Finding the strain along the line at right angles to a shortest lattice vector under uniaxial stress at which GaInSeS (single layer) reaches a given band gap

Consider GaInSeS (single layer). Calculations with PBEsol+D3(BJ) in GPAW 26.7.0 are used to find the strain along the line at right angles to a shortest lattice vector under uniaxial stress at which its band gap equals 1.29 eV, to within 0.01 eV. The crystal structures used here had been relaxed beforehand with another method, PBE. Runs are available only at 0, +1.2, +2.4 and +4.8 %, and no intermediate settings may be used.

The first run, at 0 %, gives 1.33 eV. With the first setting taken from one end of the range, the value it gives is too high, and so the search can only continue in one direction. Moving on to +2.4 %, we obtain 1.24 eV. Drawing a straight line through the last two results, we expect the target near +1.1 %. We therefore run at +1.2 %, the closest setting available, and obtain 1.29 eV. That is close enough to 1.29 eV to meet the tolerance, and the search is therefore finished.

All of the runs described above appear in the following table, kept in their original order.

| strain (%) | band gap (eV) |
|---|---|
| 0 | 1.33 |
| 2.4 | 1.24 |
| 1.2 | 1.29 |